Which of 12 crystals of space group C2/m has a volume per atom of 23.98 Å³, within 0.60 Å³? We calculate the volume per atom with PBEsol in the unnamed code, one candidate at a time. For all candidates, the mean atomic mass is known in advance:

| candidate | mean atomic mass (u) |
|---|---|
| TiNb2N3 | 45.9 |
| InSn | 116.8 |
| Ca2TaN3 | 50.5 |
| Pd5Si3Ge2 | 76.2 |
| Mg2VO3 | 24.6 |
| Sr4RuSbO8 | 50.1 |
| Cr2CoSe4 | 68.4 |
| Ti3VO8 | 26.9 |
| TiAl5 | 30.5 |
| Mg5CdS6 | 35.5 |
| HfSe4C | 84.4 |
| LuCN | 67.0 |

For crystals of space group C2/m, earlier results suggest that the volume per atom is mostly larger where the mean atomic mass is higher. We use this as a guide.

Mg5CdS6 is the first candidate. Its result is 17.83 Å³.

The result is too low. Going to a higher mean atomic mass leads us to Cr2CoSe4 (mean atomic mass 68.4 u), with a result of 17.19 Å³.

The result for Cr2CoSe4 moved away from the target, against the rule of thumb, so the mean atomic mass is not the only factor. We continue the search. Since the result is below the target, the next candidate should have a higher mean atomic mass. We choose InSn (116.8 u), which gives 26.10 Å³.

The result lies above the target, so we pick HfSe4C, whose mean atomic mass of 84.4 u is lower. Its result is 24.09 Å³.

This crystal therefore meets the target of 23.98 Å³, and the search is complete.